I need the thickness of a film with (11-20) faces at which Zn2Hg2TeSe2S (R3m) has an ionisation energy of 5.77 eV, with a tolerance of 0.01 eV. To find it I ran LDA calculations in CP2K 2026.2 at several settings. The crystal structures were relaxed beforehand with PBE. I can run the calculation at 4.3, 6.4, 8.6 and 10.7 Å and at no other setting.

A first calculation at 10.7 Å yields 5.53 eV.

I began at one end of the available settings. The value was too low, so the only settings left to try were on one side, and I continued with 6.4 Å. It gave 5.65 eV.

Closer, but still short of the target. Going further, to 4.3 Å, gives 5.76 eV.

This value is acceptable, and I stopped the search.